A crystal with a chosen minimum direct gap among crystals of three elements

We search 8 crystals of three elements for one with a minimum direct gap of 4.3 eV within 0.2 eV, calculating the minimum direct gap with HSE06 in the unnamed code for one candidate at a time. We use crystal structures that were previously relaxed with r2SCAN.

The table below lists the mean atomic mass of each candidate, which is known beforehand.

```
candidate  structure  mean atomic mass (u)
Li2SiF6         P321                    17
ZnSnP2         I-42d                    62
ZnSnAs2        I-42d                    83
KIO3            P6_3                    43
LiIO3           P6_3                    36
Al4AsP3          R3m                    34
MgSn2O3         P3m1                    52
MgZn2O3         P3m1                    34
```

In earlier results for crystals of three elements, the minimum direct gap is mostly smaller where the mean atomic mass is higher. This guides which candidate we examine next.

For ZnSnP2, the first candidate, we obtain a minimum direct gap of 1.7 eV. The value falls short of the target, and we choose KIO3, whose mean atomic mass is lower at 43 u. It gives 5.9 eV. The straight line through the last two results meets the target at a mean atomic mass of about 50 u, so MgSn2O3, with 52 u, comes next. It gives 2.3 eV. Search terminated without result. From the results so far and the search rule, the sought crystal should have a mean atomic mass between 43 u and 52 u. None of the untried candidates falls in this interval. Closest value obtained: 5.9 eV, for KIO3.